At what thickness of a film with (11-20) faces does the surface energy of MgCdS2 (R-3m) come to 0.62 J/m², within 0.01 J/m²? Calculations with r2SCAN in VASP answer this. The available settings are limited to 3.8, 7.6, 11.4 and 15.2 Å.

The first calculation is done at 11.4 Å. It comes out at 0.85 J/m². Too high so far. To see which way the value moves, we make a second run at 15.2 Å, which gives 0.86 J/m². The last step went the wrong way, so we try 7.6 Å, on the other side. It gives 0.80 J/m². That moved toward the target without reaching it. The next run is further on, at 3.8 Å, and gives 0.62 J/m². The result falls within the tolerance, so the search is finished after four runs.